Among 12 crystals that contain niobium, a crystal with a density of states near the Fermi level of 0.38 states/eV per atom ± 0.04 states/eV per atom is sought. Candidates are calculated one by one with HISS in the unnamed code. Candidates and their known mean atomic mass:

| candidate | mean atomic mass (u) |
|---|---|
| Nb2V (I4/mmm) | 78.92 |
| NbRh3 (Cu3Au type) | 100.41 |
| NbMoSi (P-62m) | 72.31 |
| Nb2PtSi2 (Immm) | 87.41 |
| Nb2V3Mo (R-3m) | 72.43 |
| TaNb6 (I4/mmm) | 105.48 |
| Nb5C2N3 (P-6m2) | 53.06 |
| TiNb2CN2 (I4/mmm) | 45.62 |
| Nb5Co4W (P4/mmm) | 88.41 |
| Nb2VCN2 (I4/mmm) | 46.13 |
| TiNbSi (P-62m) | 56.29 |
| NbAu3 (P4/mmm) | 170.95 |

The selection uses a trend seen in earlier results for crystals that contain niobium: a higher mean atomic mass mostly comes with a higher density of states near the Fermi level.

Nb5C2N3 is taken first. Result: 0.31 states/eV per atom. The value is below the target. The next candidate, TiNbSi, has a higher mean atomic mass (56.29 u) and gives 0.36 states/eV per atom. With a deviation from 0.38 states/eV per atom inside the tolerance, this crystal is the one sought.